**Effect of pressure on the lattice parameter a of Y2GaInO6 (R3)**

This section determines, by LAK calculations in VASP 6.6.1, the pressure for which the lattice parameter a of Y2GaInO6 (R3) is 5.553 Å, within 0.005 Å. The admissible settings for a run are limited to 0, 4, 8, 12 and 16 GPa.

The first run, at 4 GPa, gives 5.525 Å.

At this stage the result was too low. It is known that pressure usually shortens the lattice parameters. Accordingly, the search moved to 0 GPa, where the calculated value was 5.556 Å.

This result lies within the tolerance, and the search ended.

By interpolation between the calculated points, the setting for exactly 5.553 Å is about 0.39 GPa.